We look for a crystal with a mean nearest-neighbour distance of 2.941 Å, within 0.020 Å, among 10 crystals of space group P-3m1. Each candidate is calculated separately with PBEsol+D3(BJ), using GPAW.

Each candidate's mean atomic mass, which is already available, is given in the table below.

```
candidate,mean atomic mass (u)
Ag2AuSb,134
CaMg2Sb2,66
CaMg2Bi2,101
Ag2AuSn,133
Mg3As2,45
Mg3P2,27
SrAl2GaSi,48
CaH2O2,15
CdAg2Au,131
BaSr2Hg3,152
```

Previous work on crystals of space group P-3m1 indicates that a higher mean atomic mass usually accompanies a larger mean nearest-neighbour distance. This relation helps decide which candidate to try next. We begin with BaSr2Hg3, for which the calculation gives 3.343 Å. The result lies above the target, so the next choice is CaMg2Bi2, with a lower mean atomic mass of 101 u. This gives 2.942 Å. That value is close enough to the target of 2.941 Å, so this crystal is the one sought.